The task is to find, among 13 crystals of space group R3m, a crystal with a minimum optical phonon frequency of 76.09 cm⁻¹ give or take 5.00 cm⁻¹. We work through the candidates one by one, using PET-OMAD-S in UPET 0.3.1. Earlier calculations give us a starting point: the mean nearest-neighbour distance of each candidate, shown in the table below.

| candidate | mean nearest-neighbour distance (Å) |
|---|---|
| Zn4Te2SeS | 2.457 |
| ScAlMgO4 | 1.931 |
| Ga2In3AsP4 | 2.457 |
| TaSiGeC | 2.052 |
| Y2Sc2GaN5 | 2.274 |
| TiTa2NbC4 | 2.194 |
| TaSiC2 | 1.958 |
| Hg4Te2SeS | 2.669 |
| Cd4Te2SeS | 2.653 |
| Zr3HfWC5 | 2.278 |
| ZrSi4C5 | 1.918 |
| ZnSiSb2 | 2.576 |
| Zn3CdHgS5 | 2.370 |

We can use what earlier results tell us about crystals of space group R3m. In these, the ones with a larger mean nearest-neighbour distance mostly have a lower minimum optical phonon frequency, and this steers the search.

The search opens with Ga2In3AsP4, whose calculated minimum optical phonon frequency is 36.00 cm⁻¹. We are too low, which points to a crystal with a smaller mean nearest-neighbour distance. With 2.194 Å, TiTa2NbC4 fits, and it gives 92.11 cm⁻¹. Joining the last two results with a straight line points to a mean nearest-neighbour distance of about 2.269 Å. Among the remaining crystals, Y2Sc2GaN5 is closest with 2.274 Å. It yields 78.93 cm⁻¹. This is the crystal we were looking for.